The task is to find, among 12 crystals of space group P4/nmm, one with a density of 4.956 g/cm³, within 0.300 g/cm³. Candidates are calculated one after another with r2SCAN in the unnamed code.

The mean atomic mass of each candidate is already known and is listed below.

```json
[
  {"candidate": "LaFeAsSe", "mean atomic mass (u)": 87.2},
  {"candidate": "ScHfSb", "mean atomic mass (u)": 115.1},
  {"candidate": "WMo", "mean atomic mass (u)": 139.9},
  {"candidate": "LaRuSi", "mean atomic mass (u)": 89.4},
  {"candidate": "BaSrZrSnO6", "mean atomic mass (u)": 53.1},
  {"candidate": "TiNi", "mean atomic mass (u)": 53.3},
  {"candidate": "LaSnO", "mean atomic mass (u)": 91.2},
  {"candidate": "RuMoN", "mean atomic mass (u)": 70.3},
  {"candidate": "CoNiSi4", "mean atomic mass (u)": 38.3},
  {"candidate": "GaAu", "mean atomic mass (u)": 133.3},
  {"candidate": "NiSiGe", "mean atomic mass (u)": 53.1},
  {"candidate": "RbMgBi", "mean atomic mass (u)": 106.3}
]
```

Among crystals of space group P4/nmm, a higher mean atomic mass has mostly gone with a higher density in earlier results. This guides which candidate to try next.

The first candidate is WMo, and its density comes out as 14.725 g/cm³. The result lies above the target, so we pick CoNiSi4, whose mean atomic mass of 38.3 u is lower. Its result is 5.027 g/cm³. This crystal meets the target within the tolerance, and no further candidates need to be checked.